## The Debye temperature of crystals that contain yttrium: locating a target value

Which of the 9 crystals that contain yttrium has a Debye temperature of 358.75 K? A result within 9.00 K is accepted, and the Debye temperature is obtained for each candidate separately from SevenNet-0 calculations in SevenNet. Earlier calculations provide the mean nearest-neighbour distance for every candidate, as given in the following table.

```
candidate         mean nearest-neighbour distance (Å)
YAl2Ga2InN6 (Cm)                                1.966
YAs (rock salt)                                 2.922
Y2Al8Co (P4/mmm)                                2.743
YScN2 (P4/nmm)                                  2.267
Y4TiNi3O12 (P-1)                                2.017
YScTa2O8 (P2)                                   1.983
YScSi2O7 (C2/c)                                 1.739
YNbO4 (P-1)                                     2.000
Y3InP4 (Pm-3m)                                  2.838
```

The selection is guided by earlier results for crystals that contain yttrium, in which a larger mean nearest-neighbour distance mostly accompanies a lower Debye temperature. For YScN2, taken first, the Debye temperature comes out as 624.27 K. As the result is too high, YAs is taken next, its mean nearest-neighbour distance of 2.922 Å being larger. The calculation gives 286.31 K. A straight line through the last two results puts the target at a mean nearest-neighbour distance of about 2.782 Å. Of the remaining candidates, Y2Al8Co comes nearest (2.743 Å), and it gives 372.30 K. From a linear estimate based on the last two results, the target should be met at a mean nearest-neighbour distance near 2.771 Å. The closest candidate left is Y3InP4, with 2.838 Å, for which 354.43 K is obtained. This result is within the tolerance of the target, so the search among the crystals is complete.